For TaPb2AsO6 (Amm2), which strain along [001] under uniaxial stress gives a minimum direct gap of 1.58 eV? Within 0.02 eV is close enough. Calculations with PBEsol in VASP will tell. Only a fixed set of settings is allowed: -2, -1, 0, +1 and +2 %.

We start at 0 %. The result is 1.39 eV. That is too low. A second point is needed to see the trend. At +1 % the value is 1.48 eV. From the last two runs, a linear estimate gives roughly +2.1 %. The closest setting we can use is +2 %. There the value is 1.57 eV. That lies within the tolerance. The search is complete after three runs.